## Finding a crystal with a target ionisation energy among films with (11-20) faces

The task: among 12 films with (11-20) faces, find one with an ionisation energy of 5.379 eV, within 0.070 eV. Each candidate takes an r2SCAN calculation in the unnamed code, run one after another. The structures used here come from an earlier relaxation with PBEsol, a different method. Earlier calculations give the band gap of each candidate:

\begin{tabular}{lrrr}
\hline
candidate & crystal structure & film & band gap (eV) \\
\hline
YAlO3(11-20) & R-3c & 10.5 Å & 4.771 \\
Al2InAsP2(11-20) & P3m1 & 4.0 Å & 2.314 \\
Ga3SbAsP(11-20) & P3m1 & 4.1 Å & 1.744 \\
ZnHg4Te4Se(11-20) & R3m & 4.5 Å & 1.673 \\
In2AsP(11-20) & R3m & 6.3 Å & 0.735 \\
Sn(11-20) & R-3 & 12.7 Å, H-capped & 0.272 \\
Ga2AsN(11-20) & R3m & 7.1 Å & 0.781 \\
GaIn2As3(11-20) & P3m1 & 4.2 Å & 1.849 \\
RbCd4As3(11-20) & R-3m & 4.5 Å & 1.347 \\
In5As3N2(11-20) & R3m & 4.0 Å & 1.703 \\
MgSnAs2(11-20) & R3m & 6.4 Å & 0.159 \\
NaCoO2(11-20) & R-3m & 7.2 Å & 0.383 \\
\hline
\end{tabular}

Among films with (11-20) faces, a larger band gap mostly goes with a higher ionisation energy, according to earlier results. This helps us choose.

1. First comes In2AsP(11-20): 5.252 eV.
2. That is too low, so the next crystal should have a larger band gap: Ga2AsN(11-20), with 0.781 eV. It gives 5.116 eV.
3. The result for Ga2AsN(11-20) moved away from the target, against the rule of thumb, so band gap is not all that counts. We continue the search. Since the value is too low, the next candidate has a larger band gap: RbCd4As3(11-20) with 1.347 eV, giving 4.179 eV.
4. RbCd4As3(11-20) does not follow the rule of thumb, since its result is further from the target. So band gap is only a rough guide, and the search continues. Since the value is too low, the next candidate has a larger band gap: Al2InAsP2(11-20) with 2.314 eV, giving 5.944 eV.
5. Fitting a straight line to the last two points suggests a band gap of about 2.004 eV. The candidate closest to that is GaIn2As3(11-20) (1.849 eV): 5.372 eV.

This crystal meets the target within the tolerance, and the search ends after five runs.